Searching crystals that contain zirconium for a target formation energy

The question is which of 11 crystals that contain zirconium reaches a formation energy of -0.5010 eV/atom, with a tolerance of 0.0500 eV/atom. PET-OMat-S calculations in UPET test one candidate at a time. Each candidate's mean nearest-neighbour distance is known from earlier calculations and appears in the following table.

| candidate | structure | mean nearest-neighbour distance (Å) |
|---|---|---|
| ZrHfMo2Si4 | Pmm2 | 2.58 |
| Zr3CN | R3m | 2.28 |
| YZr2Al3Ni3 | Imm2 | 2.60 |
| ZrAl | Cmcm | 2.77 |
| ZrVW | Imma | 2.80 |
| ZrCo6Si5Ge | P6mm | 2.38 |
| Zr7HfN8 | I4/mmm | 2.28 |
| ZrV2IrSi4 | Pm | 2.49 |
| ZrHfNbNiSi4 | P1 | 2.48 |
| ZrNiSi2 | Pmn2_1 | 2.46 |
| Zr2Hf2NbN5 | R-3m | 2.25 |

Among crystals that contain zirconium, a larger mean nearest-neighbour distance mostly goes with a higher formation energy, according to earlier results. The choice of candidate follows this. The first candidate is Zr7HfN8, and its formation energy comes out as -1.8155 eV/atom. The result is too low. Next is ZrAl, whose mean nearest-neighbour distance is larger at 2.77 Å, and it gives -0.4677 eV/atom. This crystal is the one that was looked for, so the search ends here.